The target is a maximum zone-centre phonon frequency without LO shift of 339 cm⁻¹, within 20 cm⁻¹. The candidates are 11 crystals of space group I4_1/amd. They are calculated one after the other with r2SCAN in the unnamed code. For each candidate, the volume per atom is known from earlier calculations. The table shows these values.

```
candidate  volume per atom (Å³)
BaCu2O2                    16.5
HfSiO4                     10.8
ZnCu2O4                    10.9
Ti2N                       12.6
LuVO4                      12.7
SrAg2S2                    23.9
MgHfN2                     11.2
SnO2                       13.6
ThO2                       19.8
WPbO4                      17.3
HfSiSe4                    24.6
```

We rely on a trend seen in crystals of space group I4_1/amd. There, the maximum zone-centre phonon frequency without LO shift is mostly lower when the volume per atom is larger. The trend applies only to crystals of space group I4_1/amd.

The first candidate is WPbO4. Its maximum zone-centre phonon frequency without LO shift comes out at 954 cm⁻¹. Too high. Next comes SrAg2S2, whose volume per atom is larger at 23.9 Å³. Its result is 339 cm⁻¹. Its result meets the target of 339 cm⁻¹. This crystal is the answer.